Searching among bismuth-doped crystals for a given substitution energy

Which of 9 bismuth-doped crystals has a substitution energy of 1.982 eV, to within 0.100 eV? To answer this, the substitution energy is calculated for one candidate at a time, with SevenNet-0 in SevenNet 0.13.0.

Earlier calculations give the distance to the site's neighbours for every candidate, as set out in the following table.

| candidate | crystal structure | defect | mean distance to neighbours (Å) |
|---|---|---|---|
| BaAg2SnS4 | I222 | Bi-doped, cell of 32 atoms | 2.631 |
| CoSi2 | fluorite | Bi-doped, cell of 24 atoms | 2.467 |
| Na5Li3 | Im-3m | Bi-doped, cell of 32 atoms | 3.289 |
| Si5Ge4C | R3m | Bi-doped, cell of 30 atoms | 2.700 |
| Mg2Si | antifluorite | Bi-doped, cell of 48 atoms | 2.993 |
| CoSbS | Pmn2_1 | Bi-doped, cell of 24 atoms | 2.637 |
| Si3Ge3N8 | Imm2 | Bi-doped, cell of 28 atoms | 2.113 |
| InCo3SnS2 | R-3m | Bi-doped, cell of 28 atoms | 2.728 |
| Si2Sn | I-4m2 | Bi-doped, cell of 30 atoms | 2.683 |

Among bismuth-doped crystals, a larger distance to the site's neighbours has mostly gone together with a lower substitution energy in earlier results, and this is used to choose among the candidates.

For the first candidate, Bi-doped InCo3SnS2, the substitution energy comes out at 0.633 eV.

The result is below the target. We therefore move to a smaller distance to the site's neighbours and take Bi-doped CoSi2 (2.467 Å), which gives 2.407 eV.

Assuming a straight line through the last two results gives an estimated distance to the site's neighbours of 2.530 Å. Of the candidates still open, Bi-doped BaAg2SnS4, with 2.631 Å, is closest. It gives 0.881 eV.

At this point the search stops. To fit, a crystal would need a distance to the site's neighbours somewhere between 2.467 Å and 2.631 Å, as the rule behind the search and the values obtained so far suggest. None of the untried candidates has a distance to the site's neighbours in that interval. The nearest value was 2.407 eV, for Bi-doped CoSi2.